Search among crystals that contain gallium for a prescribed minimum direct gap

Among 11 crystals that contain gallium, one with a minimum direct gap of 2.2 eV, within 0.1 eV, is sought. The minimum direct gap is calculated for one candidate at a time at the HSE06 level with VASP 6.6.1. All calculations were carried out on structures previously relaxed with PBEsol.

For every candidate, the mean atomic mass is already available and is listed below.

```
candidate,structure,mean atomic mass (u)
AlGaAg2O4,P-3m1,47
GaIn3Cu4O8,C2/m,50
Ga3AsP2,Imm2,58
Al2GaSb3,Imm2,81
YSc2Ga3N6,P3m1,39
Y3Sc2GaN6,P3m1,43
Rb4TaGaF12,P-3m1,46
Ga2S3,Cc,47
GaCuO2,P6_3/mmc,41
Al2GaSb2P,Imm2,66
AlGaIn2P4,Pmm2,56
```

In previous results for crystals that contain gallium, the mean atomic mass and the minimum direct gap tend to move in opposite directions, so a higher mean atomic mass is taken to indicate a smaller minimum direct gap when candidates are selected. The first candidate, GaCuO2, yields a minimum direct gap of 3.8 eV. The value exceeds the target, so a candidate with a higher mean atomic mass is chosen. For AlGaIn2P4 (56 u), 2.2 eV is obtained. This crystal is therefore the one sought, and the search was ended after two runs.